Among 13 cadmium-doped crystals, I searched for one with a change in volume per atom within 0.10 % of −0.62 %, calculating the candidates one at a time with r2SCAN in the unnamed plane-wave code.

For each candidate, the distance to the site's neighbours is already known from earlier calculations. I collect these values in the following table.

```
candidate,crystal structure,defect,mean distance to neighbours (Å)
CaGa2O4,spinel,"Cd-doped, cell of 28 atoms",2.14
TiAlCu2,Heusler,"Cd-doped, cell of 32 atoms",2.67
BP,zinc blende,"Cd-doped, cell of 54 atoms",2.30
Al5W,P6_322,"Cd-doped, cell of 36 atoms",2.82
GaAlP2,R3m,"Cd-doped, cell of 28 atoms",2.53
AgInTe2,I-42d,"Cd-doped, cell of 32 atoms",2.83
MgZnSiGeO6,R3,"Cd-doped, cell of 40 atoms",2.24
Cu2HgSiTe4,I-42m,"Cd-doped, cell of 40 atoms",2.84
TaZnB4,Pmmm,"Cd-doped, cell of 24 atoms",2.50
ZnAgPt2,P4/mmm,"Cd-doped, cell of 32 atoms",2.80
ScN,rock salt,"Cd-doped, cell of 54 atoms",2.37
V2O3,R-3c,"Cd-doped, cell of 40 atoms",2.26
CaSi2,R-3m,"Cd-doped, cell of 24 atoms",3.00
```

I relied on a trend seen in earlier results for cadmium-doped crystals: where the distance to the site's neighbours is larger, the change in volume per atom mostly falls. The first candidate is Cd-doped Cu2HgSiTe4, and its change in volume per atom comes out as 0.02 %. Since the result is too high, the next candidate has a larger distance to the site's neighbours. I chose Cd-doped CaSi2 (3.00 Å), which gives −0.69 %. This crystal is the one I was looking for.